### Looking through crystals that contain phosphorus for the band gap we are after

Among 9 crystals that contain phosphorus, which one has a band gap close to 2.08 eV? We accept anything within 0.06 eV. Each run is a G0W0@LDA calculation in ABINIT. One point on the geometry. The structures come from an earlier relaxation with PBEsol.

We do know the mean atomic mass of every candidate. The table lists it:

| candidate | structure | mean atomic mass (u) |
|---|---|---|
| GaBP2 | P3m1 | 35.6 |
| Al3Sb2P | P3m1 | 59.2 |
| GaPO4 | I-4 | 27.4 |
| CaMg2BiP | P3m1 | 65.7 |
| AlIn2P3 | P3m1 | 58.3 |
| BP | wurtzite | 20.9 |
| GaAlP2 | P3m1 | 39.7 |
| AlInP2 | P3m1 | 50.9 |
| KPb2PCl2 | P-6m2 | 92.6 |

Here is a rule of thumb for crystals that contain phosphorus. When the mean atomic mass is higher, the band gap is mostly smaller. Earlier results support this, and we use it to choose.

First up is Al3Sb2P, which gives 0.51 eV. Too low. We move to GaAlP2, whose mean atomic mass is lower at 39.7 u. That gives 2.26 eV. The value is above the target. Next comes a crystal with a higher mean atomic mass: AlInP2, at 50.9 u. Its result is 2.12 eV. That is close enough to the target. This crystal is the one, and it took three runs to find.